### Searching crystals that contain gallium for a target shear modulus

We seek, among 12 crystals that contain gallium, a crystal whose shear modulus equals 74.6 GPa to within 4.0 GPa. Each candidate is computed in turn with PET-OMat-S in UPET. As a starting point, the table below gives the formation energy of each candidate from earlier calculations.

| candidate | formation energy (eV/atom) |
|---|---|
| Ga2InBSb4 (Pmm2) | 0.129 |
| Ga4Ag2As2SeS3 (C2) | -0.412 |
| Al4GaInAs6 (C222) | -0.406 |
| Sc2Ga3InN6 (R3) | -0.749 |
| GaIn3Sb4 (R3m) | -0.106 |
| AlGa2BN4 (P-42m) | -0.731 |
| V3Ga2Ni3N2 (P-4m2) | -0.430 |
| GaInN2 (Pmn2_1) | -0.195 |
| AlGa2InSb4 (P3m1) | -0.117 |
| Sc2AlGaN4 (C2/m) | -1.253 |
| GaIn4Sb2P3 (Imm2) | -0.156 |
| Ga4CuIr (I422) | -0.227 |

For crystals that contain gallium, earlier results show that a higher formation energy mostly goes with a lower shear modulus. This trend guides the choice of the next candidate. The first candidate, GaIn3Sb4, gives a shear modulus of 18.1 GPa. Next is AlGa2BN4, whose formation energy of -0.731 eV/atom is lower. Its result is 139.9 GPa. Linear estimation from the latest pair suggests a formation energy near -0.396 eV/atom, so Al4GaInAs6 (-0.406 eV/atom) is next, yielding 36.3 GPa. Next comes V3Ga2Ni3N2, whose formation energy of -0.430 eV/atom is closest to the linear estimate of -0.526 eV/atom. Its result is 74.3 GPa. The result matches the target of 74.6 GPa, so this crystal is the one sought.